# Adjusting pressure to set the basal-plane phonon-limited resistivity at 300 K of Ni3Sn2S2 (R-3m)

For Ni3Sn2S2 (R-3m), the pressure giving a basal-plane phonon-limited resistivity at 300 K of 30 μΩ cm, within 1 μΩ cm, was sought. The runs used PBEsol in the unnamed plane-wave code. Runs were available for 0, 2.5, 5 and 7.5 GPa, and only for these.

The search began at 5 GPa, which gave 27 μΩ cm. Too low so far. The direction could not be told from one run, so a run at 2.5 GPa was added, which gave 30 μΩ cm. This lay close enough to 30 μΩ cm, and the search was ended after two runs.